Using VASP 6.6.1 with r2SCAN, we looked for the biaxial strain in the (010) plane at which Al4SbAsP2 (Pmm2) attains a mean nearest-neighbour distance of 2.400 Å, accepting results within 0.002 Å. Runs are available at -3, -2, -1 and 0 % and at no other settings.

The first run, at 0 %, gives 2.436 Å. The value so far is too high. Since stretching a crystal usually moves its atoms apart, the next run moved to -2 %, which gave 2.412 Å. A straight line through the last two runs reaches the target at about -3.0 %. The nearest available setting is -3 %, which gives 2.400 Å. This meets the target of 2.400 Å within the tolerance, which concludes the search.